To establish the strain along [110] under uniaxial stress that gives NiSi2 (fluorite) a volume per atom of 13.089 Å³ (tolerance 0.005 Å³), a series of PBEsol calculations was performed with GPAW 26.7.0. Runs are available at -2.25, -1.5, -0.75 and 0 % and at no other settings.

We began at 0 %, which yielded 13.120 Å³.

The next setting, -0.75 %, was selected on physical grounds: the value so far was too high, and stretching a crystal usually gives it more volume. This run gave 13.089 Å³.

The result is within the tolerance, and no further runs were needed. In total the search took two runs.